The target is an extinction coefficient at 193 nm of 1.361 for SnS2 (P6_3mc), with an accepted deviation of 0.020. The required pressure is found from a series of TASK calculations in VASP. The crystal structures used here had been relaxed beforehand with r2SCAN+D3(BJ). Calculations can be performed only at 0, 2, 4, 6 and 8 GPa.

A first calculation at 8 GPa yields 1.669. The first run was made at the extreme setting of the range, and the value obtained there was too high. Only settings on one side remain, so 6 GPa is run next. It gives 1.604.

The last two runs are joined by a straight line, which meets the target at roughly -1.5 GPa. A run at 0 GPa, the nearest available setting, yields 1.353. This is within the tolerance around the target of 1.361, and the search is ended after three runs.